Calculations with PBEsol in VASP 6.6.1 are used to find the biaxial strain in the (100) plane at which Sc3AlN4 (P2/m) attains a density of 4.328 g/cm³, to within 0.007 g/cm³. Calculations are available only at the settings -0.75, 0, +0.75 and +1.5 %.

A first calculation at 0 % yields 4.285 g/cm³. The value obtained so far is too low. Since stretching a crystal usually lowers its density, the next run uses -0.75 %, which gives 4.331 g/cm³. The run at -0.75 % gives 4.331 g/cm³, which meets the target of 4.328 g/cm³. The search required two runs. Interpolation between the runs places a value of exactly 4.328 g/cm³ at about -0.701 %.